Among 9 crystals of space group R3c, a crystal with a volume per atom of 9.6 Å³, to within 0.2 Å³, was sought. Candidates were calculated one after another with r2SCAN+D3(BJ), using the unnamed code.

For all candidates, the mean atomic mass was available beforehand. The values are listed below.

| candidate | mean atomic mass (u) |
|---|---|
| ScAlO3 | 24 |
| InBiO3 | 74 |
| AlBiO3 | 57 |
| SrTiO3 | 37 |
| CaTiO3 | 27 |
| GaInS3 | 56 |
| CdTiO3 | 42 |
| MgTiO3 | 24 |
| LiTaO3 | 47 |

In earlier results for crystals of space group R3c, crystals whose mean atomic mass was higher mostly also had a larger volume per atom. Candidates were chosen with this in mind.

1. SrTiO3 was calculated first, and its volume per atom was found to be 11.8 Å³.
2. The value lay above the target, so the search moved to a lower mean atomic mass. For ScAlO3, with 24 u, the calculation gave 9.7 Å³.

This crystal satisfied the requirement of 9.6 Å³, and the search closed after two runs.